It is to be found which of 10 crystals of space group P2_1/c reaches a density of 7.83 g/cm³ to within 0.20 g/cm³. For this, PBE+D3(BJ) calculations in the unnamed plane-wave code are run on one candidate at a time. The table below lists the known mean atomic mass of each candidate.

| candidate | mean atomic mass (u) |
|---|---|
| TaCl5 | 59.7 |
| ZrS2 | 51.8 |
| NaNbCl6 | 41.1 |
| AsPS3 | 40.4 |
| NbCl5 | 45.0 |
| NbCoTe2 | 101.8 |
| BiBr3 | 112.2 |
| HfO2 | 70.2 |
| As2O3 | 39.6 |
| PCl5 | 34.7 |

In choosing candidates, use is made of earlier results for crystals of space group P2_1/c, in which a higher density was mostly found where the mean atomic mass was higher.

A first calculation was made for NbCl5, giving 2.52 g/cm³. To bring the result up, a candidate with a higher mean atomic mass is needed. The next calculation is for NbCoTe2, with a mean atomic mass of 101.8 u, and gives 7.96 g/cm³. The target of 7.83 g/cm³ is met by this crystal, so the search is ended here.